The question is at which strain along [0001] under uniaxial stress the band gap of AlInCu2O4 (R-3m) reaches 0.48 eV, within 0.01 eV. I answer it with PBEsol calculations in Quantum ESPRESSO. The settings open to me are 0, +1, +2 and +3 %. Nothing in between can be run.

A first calculation at +1 % yields 0.63 eV. Too high. A single run gives no direction, so I added a run at +2 % and got 0.56 eV. The straight line through the last two results meets the target at about +3.1 %. At +3 %, the closest setting, the result is 0.48 eV. This value is acceptable, and I stopped the search.

For reference, I have collected all runs in the table that follows, in the order in which they were made.

```
strain (%)  band gap (eV)
1                    0.63
2                    0.56
3                    0.48
```